Finding the pressure that gives ZrGeO4 (P-4m2) a chosen mean nearest-neighbour distance

Using PBEsol in VASP, I searched for the pressure at which ZrGeO4 (P-4m2) has a mean nearest-neighbour distance of 1.9444 Å, with a tolerance of 0.0009 Å. In practice, runs were possible at the following settings and no others: 0, 3, 6 and 12 GPa.

Starting at 0 GPa gives a value of 1.9506 Å. It is known that pressure usually brings the atoms closer together. As the result up to this point was too high, this pointed towards 6 GPa, which gave 1.9420 Å. A linear estimate based on the last two runs gives about 4.3 GPa. The nearest available setting is 3 GPa, and there the result is 1.9463 Å. The search found no setting within the tolerance. The results for 3 GPa and 6 GPa, which are neighbours, lie on either side of the target of 1.9444 Å. Of these, 3 GPa is closer, with 1.9463 Å. By linear interpolation, the target would be reached at about 4.3 GPa.